**Which of the crystals of space group Cmm2 has the wanted density**

I wanted one of 10 crystals of space group Cmm2 with a density of 7.903 g/cm³, within 0.100 g/cm³. The candidates were calculated one by one with MACE-MPA-0 in MACE. Known mean atomic mass for all candidates:

```
candidate,mean atomic mass (u)
HfSiSn2O8,47.7
HfTiNb2O8,45.0
Zr2TiSiO8,32.2
Mg3Sb2As2P2,58.7
ZrSi2GeO8,29.0
Mn3Fe5,55.5
HfTiV2O8,38.0
Zr2HfTiO8,44.7
TaW,182.4
ZrNb2Pb3O9,69.5
```

For crystals of space group Cmm2, earlier results suggest that those with a higher mean atomic mass mostly have a higher density too. That helps narrow down which candidate to try.

The first candidate is Zr2TiSiO8, and its density comes out at 4.785 g/cm³.

That's too low, so next is a crystal with a higher mean atomic mass: ZrNb2Pb3O9, at 69.5 u. It gives 7.880 g/cm³.

This crystal fits 7.903 g/cm³, which means the search is over after two runs.